The question here is at which biaxial strain in the (001) plane the minimum direct gap of ScInN2 (C2/m) reaches 1.260 eV, within 0.030 eV. Calculations with r2SCAN in VASP are used to answer it. Calculations are available only at the following settings: 0, +1.5, +3 and +4.5 %.

A first calculation at 0 % yields 1.806 eV. Starting at the limit of the range, the first run gave too high a value. The remaining settings all lie on one side of it. Of these, +1.5 % comes next. Its run gives 1.595 eV. A straight line through the last two runs reaches the target at about +3.9 %. The nearest available setting is +4.5 %, which gives 1.260 eV. Since this agrees with 1.260 eV within the tolerance, the search is complete after three runs.

For reference, all of the runs discussed so far are collected in the following table in the order in which they were made.

```
strain (%),minimum direct gap (eV)
0,1.806
1.5,1.595
4.5,1.260
```